## Searching crystals of two elements for a chosen transverse speed of sound

Among 11 crystals of two elements, we look for one with a transverse speed of sound of 6.48 km/s, within 0.40 km/s. We calculate candidates one by one with rev-vdW-DF2 in Quantum ESPRESSO.

The next table collects the mean nearest-neighbour distance for each candidate, as found in earlier calculations.

| candidate | structure | mean nearest-neighbour distance (Å) |
|---|---|---|
| PbSe | rock salt | 3.0841 |
| TlCl | Cmcm | 3.0093 |
| CdO | rock salt | 2.3716 |
| PbTe | rock salt | 3.2618 |
| BN | wurtzite | 1.5654 |
| SiSe2 | I-42d | 2.3103 |
| SnS | Pnma | 2.6477 |
| BN | zinc blende | 1.5677 |
| AlN | NiAs type | 2.0484 |
| GeS | rock salt | 2.7039 |
| PbSe | NiAs type | 3.1018 |

The choice follows a trend seen in earlier results for crystals of two elements. Those with a larger mean nearest-neighbour distance mostly have a lower transverse speed of sound. Our first choice, CdO, yields 2.42 km/s. The value is too low. Next comes BN (wurtzite), whose mean nearest-neighbour distance of 1.5654 Å is smaller, and it gives 10.53 km/s. A linear estimate from the last two results points to a mean nearest-neighbour distance of about 1.9680 Å. We take AlN, at 2.0484 Å the closest remaining candidate, and obtain 6.76 km/s. That value matches the target, 6.48 km/s, and the search ends after three runs.